This brief seeks the share of In replaced by Al that brings the lattice parameter a of Ga2In6Te3Se5 (Pm) to 7.039 Å within 0.020 Å, using r2SCAN+D3(BJ) in GPAW. The available settings are limited to 0, 16.7, 66.7, 83.3 and 100 %.

First run: 6.768 Å at 83.3 %.

Too low, but a single run cannot show which way to go. A second run at 16.7 % gives 6.991 Å.

Drawing a straight line through the last two results gives about 2 %, so the next run is at 0 %, the nearest setting. It gives 7.037 Å.

That is close enough to 7.039 Å, and the search finishes here.